Target volume per atom for Na2CO3 (C2/m): search over biaxial strain in the (001) plane

The question for Na2CO3 (C2/m) is which biaxial strain in the (001) plane gives a volume per atom of 11.05 Å³ within 0.03 Å³. Runs with r2SCAN in the unnamed plane-wave code settle it. The setting can take the values -1.5, 0, +1.5 and +3 %, and runs at intermediate settings are not possible.

We start at +1.5 % and obtain 11.42 Å³. Setting 0 % is tried next and gives 11.23 Å³. The choice follows from the last result being too high, since stretching a crystal usually gives it more volume. From the last two runs, a linear estimate gives -1.4 %. At -1.5 %, the closest available setting, the result is 11.06 Å³. This is within the tolerance, so the search stops here.